Which of 11 point defects in crystals that contain silver has a defect formation energy of 1.872 eV, within 0.200 eV? The defect formation energy is calculated with PBE in Quantum ESPRESSO, one candidate at a time. Known values of maximum shift of a host atom from earlier calculations:

```
candidate   crystal structure                                             defect  max. shift of a host atom (Å)
KAgMo2C2                P-6m2                        C vacancy, cell of 23 atoms                           0.08
Na5Ag3O4               I4/mmm  Na-on-Ag antisite (site 1 of 2), cell of 24 atoms                           0.07
Ag                        fcc                  Ag interstitial, cell of 28 atoms                           0.41
CaAg                     Cmcm                       Ca vacancy, cell of 23 atoms                           0.11
Sr2AgAuP2               P-6m2                 P-on-Ag antisite, cell of 24 atoms                           0.08
AlAgRhRu                F-43m                       Ru vacancy, cell of 31 atoms                           0.26
LiTa2AgO6                  R3                       Ag vacancy, cell of 39 atoms                           0.11
InAgO2                   R-3m                       In vacancy, cell of 27 atoms                           0.28
AgAuTe4                  P2/c                  Te interstitial, cell of 25 atoms                           2.76
AgBr                rock salt                  Br interstitial, cell of 33 atoms                           0.77
Cs2AgSbCl6              Fm-3m                       Cs vacancy, cell of 29 atoms                           0.13
```

Earlier results for point defects in crystals that contain silver show that those with a larger maximum shift of a host atom mostly have a higher defect formation energy. This guides the choice.

1. The first candidate is the C vacancy in KAgMo2C2, with a defect formation energy of 0.863 eV.
2. The value is too low, so the In vacancy in InAgO2 is tried next for its larger maximum shift of a host atom of 0.28 Å. It gives 6.899 eV.
3. This is more than the target, which points toward a smaller maximum shift of a host atom. The Ca vacancy in CaAg, with 0.11 Å, gives 1.868 eV.

This is the crystal that was looked for, and the search ends.